The task is to find the biaxial strain in its plane at which PbO (single layer) has an electron affinity of 1.91 eV, to within 0.01 eV. The calculations use PBE in CP2K. The choice of settings is limited to 0, +0.75, +1.5 and +3 %.

The search begins at 0 %, with a result of 1.85 eV. The first result, taken at an end of the range, was too low. This leaves only one direction open. Running with +1.5 % gives 1.97 eV. The last two runs define a line that meets the target near +0.75 %. Running at +0.75 %, the nearest setting, gives 1.91 eV. The result lies within the tolerance, and the target of 1.91 eV is met after three runs.